## Which of the sodium vacancies has the wanted defect formation energy

Using PBE in Quantum ESPRESSO, we calculate the defect formation energy of candidates from a set of 10 sodium vacancies, one at a time, until one lies within 0.2 eV of 2.4 eV.

Here are the outward shifts of the neighbours of the candidates, all from earlier calculations.

```
candidate,crystal structure,defect,mean outward shift of neighbours (Å)
NaCd3,Fm-3m,"Na vacancy, cell of 31 atoms",-0.33
Na2LiF3,P-3m1,"Na vacancy, cell of 23 atoms",0.11
Na2CaOF2,P4/mmm,"Na vacancy, cell of 23 atoms",0.12
NaLiNb2O6,R3,"Na vacancy, cell of 39 atoms",0.06
Na5Ag3O4,I4/mmm,"Na vacancy (10-fold site), cell of 23 atoms",0.05
Na2AuAs,Cmcm,"Na vacancy, cell of 31 atoms",-0.06
NaBi,P4/mmm,"Na vacancy, cell of 31 atoms",-0.07
NaCrSeS,R3m,"Na vacancy, cell of 27 atoms",0.01
NaBr,rock salt,"Na vacancy, cell of 31 atoms",0.09
NaAlO2,R-3m,"Na vacancy, +1.2% biaxial strain in the (0001) plane, cell of 27 atoms",0.04
```

Earlier results for sodium vacancies show that those with a larger outward shift of the neighbours mostly have a higher defect formation energy. We use this to guide the choice.

Our first candidate, the Na vacancy in NaBi, gives a defect formation energy of 0.4 eV. To bring the result up, we choose the Na vacancy in NaBr, whose outward shift of the neighbours of 0.09 Å is larger. Its result is 4.3 eV. A straight line through the last two results puts the target at an outward shift of the neighbours of about 0.01 Å. Among the remaining candidates, the Na vacancy in NaCrSeS comes nearest (0.01 Å), and it gives 2.0 eV. Drawing a straight line through the last two points, we expect the target near an outward shift of the neighbours of 0.02 Å. We pick the Na vacancy in NaAlO2 (0.04 Å), the nearest remaining, and get 3.4 eV. After four runs, the search ends without a match. Going by the results so far and the rule we used to choose candidates, the crystal we want should have an outward shift of the neighbours between 0.01 Å and 0.04 Å, but none of the untried candidates falls in that range. The closest result was the one for the Na vacancy in NaCrSeS, at 2.0 eV.